# Search over strain along [0001] under uniaxial stress for a chosen minimum direct gap of K4TaSbO6 (P3)

For K4TaSbO6 (P3), the strain along [0001] under uniaxial stress is varied until the minimum direct gap reaches 3.225 eV within 0.006 eV. Each run is a PBE calculation in the unnamed code. No values are stored for settings other than -4.5, -3, -1.5 and 0 %.

The first run, at 0 %, gives 3.127 eV. A first run at the edge of the range gave a value that was too low. Because settings remain on one side only, −3 % is tried next. It gives 3.221 eV. Since this lies within the tolerance of the target, no further runs are needed.